The aim of this search is to find the biaxial strain in the (100) plane at which the density of SnSiO4 (P2_1) reaches 3.142 g/cm³, within 0.006 g/cm³. Each run is a MACE-MPA-0 calculation in MACE. The set of settings for which runs can be carried out is fixed to -1.6, -0.8, 0, +0.8 and +1.6 %.

At +1.6 %, the first calculation gives 3.110 g/cm³. So far the value is too low. It is known that stretching a crystal usually lowers its density, and this points to +0.8 % as the next setting. The run there returns 3.138 g/cm³. This value matches 3.142 g/cm³ within the tolerance, which ends the search.